Calculations with revTPSS in VASP 6.6.1 search 12 crystals that contain aluminium for a band gap of 2.191 eV, within 0.090 eV. One candidate is calculated at a time.

For each candidate, the mean nearest-neighbour distance was calculated earlier. These values appear below.

| candidate | structure | mean nearest-neighbour distance (Å) |
|---|---|---|
| AlGaAsN | P-6m2 | 2.2045 |
| ScAlAg2 | Heusler | 2.8256 |
| LaAl2BiO6 | I-42m | 2.0245 |
| Al3Ga2As3P2 | Imm2 | 2.4167 |
| AlBAs2 | Pmn2_1 | 2.1696 |
| AlInP2 | P3m1 | 2.4176 |
| YAl3N4 | Cmmm | 2.0869 |
| AlIn2BO6 | R32 | 1.6706 |
| Y2AlGa3N6 | Cm | 1.9781 |
| Al2In2AsP3 | Amm2 | 2.4398 |
| Al2InAsP2 | I-4m2 | 2.4278 |
| Al4NiPtRu2 | R-3m | 2.5154 |

Among crystals that contain aluminium, a larger mean nearest-neighbour distance mostly goes with a smaller band gap, according to earlier results. The search made use of this. The search starts with AlInP2. The result is 1.522 eV. This falls short of the target. AlBAs2 is chosen next, since its mean nearest-neighbour distance of 2.1696 Å is smaller. The result is 0.423 eV. For AlBAs2, the value went the wrong way. So the mean nearest-neighbour distance alone does not decide the result. The search goes on. Since the value is too low, the next candidate has a smaller mean nearest-neighbour distance: AlIn2BO6, with 1.6706 Å. Result: 2.243 eV. This crystal is the one sought. The search needed three runs in total.